In this exercise we look for the strain along [0001] under uniaxial stress at which MgAl2GeC (P3m1) has a volume per atom of 15.584 Å³, within 0.020 Å³. The calculations are done with PET-OMat-S in UPET 0.3.1. Only the settings -2.4, -1.2, 0, +1.2 and +2.4 % are open to calculation, so the search proceeds over this list alone.

The first run, at 0 %, gives 15.666 Å³.

So far the value is too high. Since stretching a crystal usually gives it more volume, the next setting should lie on the side that corrects this, and we therefore try -1.2 %, which gives 15.577 Å³.

This is within the tolerance of the target, so the search ends here.

Interpolation between the calculated points puts the setting for exactly 15.584 Å³ at roughly -1.11 %.